Selection among crystals of space group P4/mmm by longitudinal speed of sound

Calculations with PBEsol in the unnamed code, performed for one candidate at a time, were used to find which of 9 crystals of space group P4/mmm has a longitudinal speed of sound of 5.6 km/s, within 0.2 km/s.

Known values of the mean atomic mass for all candidates are given in the following table.

| candidate | mean atomic mass (u) |
|---|---|
| TiTaC2 | 63 |
| Ti4CN3 | 31 |
| Al5CoRu4 | 60 |
| CoMoSi4 | 45 |
| Al5RhW2 | 76 |
| NiAu2Sn | 143 |
| TaAl3Ni2 | 63 |
| Li5TiAs2N | 27 |
| Y3Zn2Au | 99 |

Guided by earlier results for crystals of space group P4/mmm, candidates were chosen on the basis that a higher mean atomic mass mostly goes with a lower longitudinal speed of sound among them. For Al5CoRu4, the first candidate, the calculated longitudinal speed of sound is 6.9 km/s. With the value above the target, we turned to Al5RhW2, whose mean atomic mass is higher at 76 u, giving 5.7 km/s. No other candidates were needed, because this crystal meets the target of 5.6 km/s within the tolerance.